We search 12 crystals that contain tin for one with a density of 9.00 g/cm³, within 0.20 g/cm³, and calculate the density with PBEsol in GPAW for one candidate at a time.

We already know the mean atomic mass of all candidates, as the following table shows.

```
candidate            mean atomic mass (u)
SiSn2Pb (P3m1)                      118.2
Sr2RuSnO6 (P4/mmm)                   49.1
Si4Ge5Sn (Cm)                        59.4
SnPb3S4 (Pm-3m)                     108.6
Zr10AlCd6Sn (P-31m)                  96.2
Ge7Sn3C2 (Cm)                        74.0
Rb2SnCl6 (Fm-3m)                     55.8
InAuSn2 (P-3m1)                     137.3
Li2MgSnS4 (Pc)                       35.6
SnS (P4_2/mmc)                       75.4
Cu2SnBi (P-6m2)                     113.7
InCuAgSn (Pmn2_1)                   101.2
```

Earlier results for crystals that contain tin show that those with a higher mean atomic mass mostly have a higher density, and this guides the choice.

First we calculate InCuAgSn and obtain 8.49 g/cm³. To bring the value up, we take SnPb3S4, a crystal with a higher mean atomic mass of 108.6 u. The result is 7.16 g/cm³. This time the rule of thumb fails: SnPb3S4 moves the result away from the target. We keep in mind that mean atomic mass is not all that counts and go on. We are below the target and move to a higher mean atomic mass: InAuSn2, at 137.3 u, yields 8.93 g/cm³. With this result the crystal matches 9.00 g/cm³, and the search stops after three runs.